# A search among crystals of space group Pm for a chosen Debye temperature

We looked for a crystal with a Debye temperature of 313 K, within 10 K, among 13 crystals of space group Pm. Each candidate was calculated in turn with PBEsol in the unnamed code.

The volume per atom of each candidate was known from earlier calculations and is listed in the following table.

| candidate | volume per atom (Å³) |
|---|---|
| HfSi7C8 | 10.97 |
| GaIn3AsP3 | 24.68 |
| PdPt3Si4 | 14.80 |
| LaBr2Cl | 28.68 |
| Cs2Ag4IBrCl4 | 31.04 |
| Al2In2BiAs3 | 27.54 |
| Zr2TiPtSi4 | 15.82 |
| Ge5SnN8 | 13.02 |
| AlGa5As3P3 | 21.38 |
| AlGa5As3N3 | 16.24 |
| Li2YSbTe3Se | 26.33 |
| Ge2TeSe | 24.32 |
| GaIn3P4 | 23.98 |

Earlier results for crystals of space group Pm had shown that those with a larger volume per atom mostly had a lower Debye temperature, and this guided the choice. The first crystal calculated was Ge5SnN8. Its Debye temperature came out at 490 K. Too high a value led to AlGa5As3P3, whose volume per atom of 21.38 Å³ was larger. The calculation gave 385 K. A straight line through the two most recent results met the target at a volume per atom of about 27.11 Å³. Since Al2In2BiAs3 came nearest with 27.54 Å³, it was taken next and gave 249 K. By a linear estimate through the last two results, the target lay at a volume per atom of about 24.64 Å³. Of those not yet calculated, GaIn3AsP3, at 24.68 Å³, came closest. It gave 300 K. A linear estimate from the last two results placed the target near a volume per atom of 23.95 Å³. The closest remaining candidate was GaIn3P4, with 23.98 Å³, which gave 317 K. With this, the crystal in question had been found, and the search concluded.